**Finding a crystal with a given band gap among crystals of three elements**

The search covers 11 crystals of three elements. Sought: a band gap of 2.061 eV within 0.300 eV, calculated with HSE06 in VASP, one candidate per run. Structures: relaxed with r2SCAN before these calculations. Known in advance for all candidates: the mean atomic mass.

| candidate | structure | mean atomic mass (u) |
|---|---|---|
| HfGeO4 | I4_1/a | 53 |
| CsIrS2 | R-3m | 97 |
| Cd5Te4Se | I-4m2 | 115 |
| Zn2PN3 | Cmc2_1 | 34 |
| SrAl2Bi2 | P6_3/mmc | 112 |
| Na3YF6 | Fm-3m | 27 |
| Ga3InP4 | P-4m2 | 56 |
| MgCuP | Pnma | 40 |
| Y2Si2O7 | Fd-3m | 31 |
| Ba2AuN | R3m | 121 |
| Ca3SiS | Imma | 36 |

Earlier results for crystals of three elements show that a higher mean atomic mass mostly goes with a smaller band gap. This guides the choice of the next candidate.

Starting with Na3YF6, the band gap comes out as 7.326 eV. Since the value is above the target, SrAl2Bi2 follows, with its higher mean atomic mass of 112 u. It gives 0.000 eV. Straight-line estimate: mean atomic mass 88 u. Next: CsIrS2, at 97 u. Result 0.000 eV. Being below the target, this result points to a crystal with a lower mean atomic mass. Ga3InP4, whose mean atomic mass is 56 u, gives 2.221 eV. This crystal meets the target within tolerance, found after four runs. End of search.